## The pressure that gives MgF2 (fluorite) a chosen mean nearest-neighbour distance

Task: find the pressure at which the mean nearest-neighbour distance of MgF2 (fluorite) reaches 2.107 Å, within 0.004 Å. Calculations with PBEsol in VASP answer this. The available settings are 0, 4, 8 and 16 GPa, and nothing in between can be run.

Starting at 0 GPa yields 2.132 Å. Because pressure usually brings the atoms closer together, a value that is too high calls for a move toward 4 GPa. There the result is 2.109 Å. That meets the target: 4 GPa, with 2.109 Å, after two runs.